From 8 crystals of three elements, a crystal with a transverse speed of sound of 2.69 km/s, within 0.08 km/s, was sought. Each candidate was calculated individually with MACE-MPA-0 in MACE. Known values of the mean atomic mass for all candidates were as follows.

| candidate | structure | mean atomic mass (u) |
|---|---|---|
| MgZn3F8 | Immm | 31 |
| TaNbO4 | Pmn2_1 | 56 |
| Si3Ge3N8 | R-3m | 30 |
| SnPbP2 | P2/c | 97 |
| In2TeSe | Pmn2_1 | 109 |
| GaAlSb2 | P3m1 | 85 |
| Ge2N2O | Cmc2_1 | 38 |
| CaPbSe2 | R-3m | 101 |

The choice was guided by earlier results for crystals of three elements, in which a higher mean atomic mass mostly went with a lower transverse speed of sound. Starting with Ge2N2O, we obtained 3.37 km/s. The value was above the target. A crystal with a higher mean atomic mass, TaNbO4 at 56 u, was calculated next and yielded 2.99 km/s. The result was too high, so a crystal with a higher mean atomic mass was chosen next: GaAlSb2, with a mean atomic mass of 85 u. It gave 2.33 km/s. No further candidate was calculated. Taken together, the results and the search rule indicated mean atomic mass between 56 u and 85 u for the wanted crystal, yet no untried candidate had a value there. Of all the results, that of TaNbO4 came closest, with 2.99 km/s.